Choice of pressure for a required density in Al2CoCu (P4/mmm)

Task: find the pressure at which the density of Al2CoCu (P4/mmm) reaches 5.95 g/cm³, within 0.02 g/cm³. Calculations use PBE in VASP 6.6.1. Results can be obtained only for 0, 2, 4 and 8 GPa.

First run, at 8 GPa: 6.17 g/cm³. The value so far is too high. Since pressure raises the density, the next setting is 4 GPa. It gives 6.02 g/cm³.

A linear estimate puts the target near 2.1 GPa. The run at 2 GPa, the nearest available, gives 5.94 g/cm³. The result is close enough to 5.95 g/cm³. The search ends here, after three runs.

The table gives every run described above, in order of execution.

| pressure (GPa) | density (g/cm³) |
|---|---|
| 8 | 6.17 |
| 4 | 6.02 |
| 2 | 5.94 |